# Adjusting strain along [010] under uniaxial stress to reach a set density for Al2GaInN4 (Cm)

Calculations with PBEsol in VASP serve to determine the strain along [010] under uniaxial stress at which Al2GaInN4 (Cm) reaches a density of 5.22 g/cm³, within 0.01 g/cm³. Calculations can be carried out only at the following settings: -2.4, -1.2, 0, +1.2 and +2.4 %.

Starting at 0 %, the result is 5.15 g/cm³. So far the result is too low, and stretching a crystal usually lowers its density. This points to -2.4 % as the next setting, which yields 5.22 g/cm³. Here the result falls within the tolerance, which concludes the search.